At which pressure does YScAlN3 (I4mm) attain a lattice parameter a of 3.186 Å, to within 0.003 Å? This was determined from PBEsol calculations performed with VASP 6.6.1. Calculations are available only at the following settings: 0, 3, 6, 9 and 12 GPa.

The first run, at 12 GPa, gives 3.171 Å.

Because pressure usually shortens the lattice parameters, a value that is too low indicates on which side the target lies. The next run was therefore made at 9 GPa and yielded 3.186 Å. This agrees with the target of 3.186 Å within the tolerance, and the search ends after two runs.